Searching single layers for a target ionisation energy

This search goes through 12 single layers one at a time, calculating the ionisation energy with PBE+D2 in Quantum ESPRESSO, until one reaches 5.623 eV within 0.090 eV. Before the calculations, the structures were relaxed using PBE+D3(BJ). From earlier calculations, the candidates have the following band gaps:

| candidate | band gap (eV) |
|---|---|
| Nb2O5 | 3.0 |
| NbIBrO | 0.8 |
| InTe | 1.6 |
| GaGeTe | 0.9 |
| ZrNCl | 1.9 |
| Sb2Se3 | 0.8 |
| As2S3 | 2.2 |
| MgBr2 | 4.8 |
| ZrBrN | 1.9 |
| MoS2 | 1.8 |
| MoSe2 | 1.6 |
| Sc2Te3 | 0.4 |

Among earlier results for single layers, those with a larger band gap mostly have a higher ionisation energy, which guides the choice here.

For MgBr2, the first candidate, the ionisation energy is 7.325 eV. That is too high, so next is a crystal with a smaller band gap: As2S3, at 2.2 eV. It gives 5.613 eV. This crystal matches the target of 5.623 eV, and the search stops.